For YN (rock salt), we search for the share of Y replaced by Sr that gives a maximum gap near the Fermi level of 0.718 eV within 0.008 eV, using r2SCAN in VASP 6.6.1. A run is possible at 0, 3.7, 6.25 and 12.5 %, and at no setting in between or beyond.

The search begins at 0 %, which gives 0.595 eV. A value that is too low at the outermost setting leaves only one direction open. The search therefore tries 3.7 % next and obtains 0.676 eV.

The last two runs, joined by a straight line, point to about 5.6 %. The closest available setting, 6.25 %, gives 0.721 eV. That matches the target of 0.718 eV within the tolerance, and the search ends after three runs.